**Adjusting the biaxial strain in its plane to reach a target ionisation energy in Sb2Te3 (single layer)**

We look for the biaxial strain in its plane at which Sb2Te3 (single layer) has an ionisation energy of 5.36 eV. A result within 0.02 eV of this counts as a match. All runs use PBEsol+D3(BJ) in PySCF. The atomic positions and cell shapes come from an earlier relaxation with PBEsol. The settings available to us are limited to 0, +1.5, +3 and +6 %, so the search has to stay within these values.

The first run, at 0 %, gives 4.95 eV. With +3 %, the next run gives 5.16 eV. We chose this setting because the first run, made at one end of the range, gave a value that was too low, which leaves only the settings on one side. The last two runs define a straight line, and that line reaches the target near +5.9 %. The closest setting on offer is +6 %. It gives 5.35 eV. So the answer is +6 %, where the value is 5.35 eV. We reached the target of 5.36 eV in three runs.